We search 10 crystals that contain bismuth for a formation energy of -0.14 eV/atom, within 0.01 eV/atom. One candidate is calculated at a time, with PBE+D3(BJ) in GPAW. The table lists the mean atomic mass of each candidate. These values are already known.

\begin{tabular}{lrr}
\hline
candidate & structure & mean atomic mass (u) \\
\hline
BiSb2Te3 & P3m1 & 139.22 \\
BiSbTeSe2 & C2/m & 123.26 \\
BiSbTeSeS & P2/m & 113.87 \\
Bi2Sb2Te5S & Pm & 133.15 \\
BiSb3S6 & Cm & 76.66 \\
Sc3BiTe5Se & Cm & 106.08 \\
VBiTe4 & P-6m2 & 128.39 \\
InBiS3 & Cm & 84.00 \\
CdHgBiF & P-6m2 & 135.24 \\
Bi2Sb4Te6Se3 & C2/m & 127.17 \\
\hline
\end{tabular}

The search relies on a rule for crystals that contain bismuth. From earlier results, those with a higher mean atomic mass mostly show a higher formation energy. Candidate 1 is BiSbTeSeS, with a result of -0.27 eV/atom. The result is below the target. Next is Bi2Sb4Te6Se3, whose mean atomic mass is higher, at 127.17 u. It gives -0.22 eV/atom. Too low. We pick a candidate with a higher mean atomic mass, CdHgBiF (135.24 u). The result is -0.46 eV/atom. The result for CdHgBiF moved away from the target, against the rule of thumb. So mean atomic mass is not all that counts. The search goes on. Since the value is too low, a candidate with a higher mean atomic mass is chosen, namely BiSb2Te3 (139.22 u). The calculation gives -0.14 eV/atom. This crystal meets the target of -0.14 eV/atom. The search ends here.